**Search for the biaxial strain in the (001) plane that gives NbAlFe2 (Heusler) a target mean nearest-neighbour distance**

At which biaxial strain in the (001) plane does NbAlFe2 (Heusler) have a mean nearest-neighbour distance of 2.5465 Å? A deviation of up to 0.0020 Å is accepted. The search uses PBEsol calculations run in GPAW 26.7.0. No runs can be made at settings other than -1.5, -0.75, 0, +0.75 and +1.5 %.

The first run is made at 0 %. It gives 2.5372 Å. The current value is too low. It is known that stretching a crystal usually moves its atoms apart. The next setting is chosen on that basis. The run uses +1.5 %. It gives 2.5547 Å. The last two results define a straight line. It meets the target near +0.80 %. The next run is at +0.75 %, the nearest available setting, and gives 2.5458 Å. The target of 2.5465 Å is met within the tolerance. The search stops here.